We want the mean nearest-neighbour distance of Al2GaAs2P (I-4m2) to come to 2.433 Å, within 0.001 Å, by changing the biaxial strain in the (001) plane. Calculations with PBE+D3(BJ) in GPAW show when it does. The choice is limited to 0, +1, +2 and +3 %, the only settings at which runs can be made.

At 0 %, the first result is 2.417 Å. So far the result is too low. We know that stretching a crystal usually moves its atoms apart, so we move to +1 % and get 2.425 Å.

From the last two runs, a linear estimate puts the target at about +2.0 %. At +2 %, the nearest available setting, the result is 2.433 Å. The result is within the tolerance, so no more runs are needed. The search took three runs.